# Finding the strain along [001] under uniaxial stress that gives TaMo3Se3S5 (Pm) a target density

Here I determine, with PBE+D3(BJ) calculations in VASP 6.6.1, the strain along [001] under uniaxial stress at which TaMo3Se3S5 (Pm) has a density of 6.404 g/cm³ within 0.009 g/cm³. My calculations cover -1.5, -0.75, 0, +0.75 and +1.5 % and nothing else.

The first run, at 0 %, gives 6.464 g/cm³. Because stretching a crystal usually lowers its density and the current value is too high, the next setting to try is +0.75 %. It gives 6.420 g/cm³.

The last step went the right way but not far enough, so I go on to +1.5 %. It gives 6.377 g/cm³. Between +0.75 % and +1.5 % there is no further setting to try, and the target of 6.404 g/cm³ lies between their results. Neither result is within the tolerance, so I report the closer one, +0.75 %, with 6.420 g/cm³. Linear interpolation suggests the target would be reached at about +1.03 %.